Goal: find one of 10 films that contain sulfur with an electron affinity of 3.939 eV, within 0.100 eV. Candidates are calculated one by one with r2SCAN in VASP. Below is the band gap for each candidate. These values come from earlier calculations.

| candidate | crystal structure | film | band gap (eV) |
|---|---|---|---|
| CsCSN(100) | Pnma | 4.1 Å | 4.9 |
| HgGeS(11-20) | P3m1 | 8.9 Å | 0.9 |
| CaSO4(001) | Cmcm | 10.5 Å | 6.3 |
| RuS2(001) | Pa-3 | 8.4 Å | 1.1 |
| KLuS2(11-20) | R-3m | 4.0 Å | 3.5 |
| ZrSeS(110) | Imma | 10.7 Å | 0.9 |
| Zn3SeS2(11-20) | P3m1 | 3.9 Å | 3.2 |
| KAuS(100) | Cmcm | 9.4 Å | 2.4 |
| Ga4CdSb4S(11-20) | R3m | 4.3 Å | 1.4 |
| MgS(001) | rock salt | 15.5 Å | 3.5 |

In earlier results for films that contain sulfur, the band gap and the electron affinity mostly move in opposite directions. A larger band gap points to a smaller electron affinity. This guides the search.

1. Candidate 1 is CsCSN(100), with a result of 1.129 eV.
2. This falls short. The next candidate, RuS2(001), has a smaller band gap of 1.1 eV. Its result is 4.043 eV.
3. A straight line through the last two results points to a band gap of about 1.2 eV. So Ga4CdSb4S(11-20), with 1.4 eV, is next. This gives 3.726 eV.

After three runs, the search stopped without a hit. The expected range for the band gap is 1.1 eV to 1.4 eV. This follows from the results and the rule used to pick candidates. No untried candidate is inside this range. The best result was 4.043 eV, for RuS2(001).